# BaTiO3 (Amm2): the biaxial strain in the (100) plane needed for a target band gap

For BaTiO3 (Amm2), the biaxial strain in the (100) plane is sought that brings the band gap to 2.104 eV, within 0.020 eV, using PBE calculations in PySCF. Structures come from a prior relaxation with PBEsol. The accessible settings are limited to -2, -1, 0, +1 and +2 %.

Starting at -2 %, the value is 1.887 eV. Since the first run sat at the edge of the available settings and fell short of the target, the search can move in one direction only. -1 % comes next and yields 1.996 eV. The linear estimate from the last two runs is about 0.0 %. The closest setting available is 0 %, which gives 2.110 eV. This is within the tolerance, so the search ends.